### Searching among crystals that contain indium for a target effective hole mass

The task is to find which of 11 crystals that contain indium has an effective hole mass of 0.73 mₑ, within 0.02 mₑ. The effective hole mass is calculated one candidate at a time with PBE+D3(BJ) in CP2K. Here is the band gap of each candidate, taken from earlier calculations:

| candidate | band gap (eV) |
|---|---|
| AlGa2InO6 (R3) | 2.42 |
| Al3InN4 (P3m1) | 1.39 |
| AlGa2In2P5 (R3m) | 0.85 |
| AlIn2P3 (I-4m2) | 1.28 |
| InP (R-3m) | 0.55 |
| GaInSeS (P3m1) | 0.54 |
| Al3GaIn4Se6S2 (P3m1) | 0.92 |
| In6Se5S (Cm) | 0.36 |
| GaInS2 (R3m) | 0.91 |
| Al3In2As4P (Cm) | 0.97 |
| InP (zinc blende) | 0.55 |

A helpful pattern from earlier work on crystals that contain indium is that those with a larger band gap mostly have a larger effective hole mass. We can use that to decide which candidate to try. I started with AlGa2In2P5, which gives 0.21 mₑ. The value is too low. Going to a larger band gap leads to Al3InN4 at 1.39 eV, which gives 0.72 mₑ. That is close enough to 0.73 mₑ, so the search stops with this crystal.